Using VASP 6.6.1 with PBE, we search for the biaxial strain in the (100) plane at which the density of Ge2Se3S (C2) comes to 4.054 g/cm³ within 0.006 g/cm³. Runs are only possible at the following settings: -1, 0, +1 and +2 %.

We start at +2 %, which gives 3.930 g/cm³. So far the value is too low. Since stretching a crystal usually lowers its density, the next run moves to the side that this points to, with 0 %, and gives 4.012 g/cm³. A linear estimate from the last two results puts the target near -1.0 %. We therefore run at -1 %, the closest available setting, and obtain 4.050 g/cm³. That is within the tolerance, so the search stops here.